A mean nearest-neighbour distance of 1.526 Å, within 0.004 Å, was sought for NaCNO (R3m) by varying the share of Na replaced by Li. All runs were performed with MACE-MPA-0 in MACE. Only the values 0, 33.3, 66.7 and 100 % can be sampled in the calculations.

At 33.3 %, the first calculation yielded 1.495 Å.

As the value was too low and the direction of change was not yet known, a second run was made at 0 %. It gave 1.524 Å.

With this, the target was reached to within the tolerance after two runs in total.